SevenNet-0 calculations in SevenNet 0.13.0, one candidate at a time, are used to find which of 14 crystals of space group Imm2 that contain oxygen has a formation energy of -1.7277 eV/atom to within 0.0900 eV/atom. Earlier calculations give the volume per atom of each candidate:

```
candidate	volume per atom (Å³)
Mg2Cd3O5	15.019
SrTi2PbO6	12.661
BaAl2SnO6	11.482
HfTiPb2O6	13.696
SrZrAl2O6	10.597
LiAgPdO2	12.758
MgZn2O3	12.381
GaInCu2O4	12.836
MgZn3O4	11.764
BaZrAl2O6	11.234
Mg2Zn2CdO5	13.184
BaTiAl2O6	10.989
Li4Ag4S3O	20.656
BaHfAl2O6	11.176
```

For crystals of space group Imm2 that contain oxygen, earlier results link volume per atom and formation energy: where the volume per atom is larger, the formation energy is mostly higher as well. This sets the order of the search.

First candidate: BaZrAl2O6, formation energy -2.9329 eV/atom. To bring the value up, HfTiPb2O6 is chosen for its larger volume per atom (13.696 Å³). Result: -2.4682 eV/atom. Too low, so a crystal with a larger volume per atom is next: Mg2Cd3O5 (volume per atom 15.019 Å³). It gives -1.6655 eV/atom. That is within the tolerance around the target of -1.7277 eV/atom, so this crystal is the answer. The search took three runs.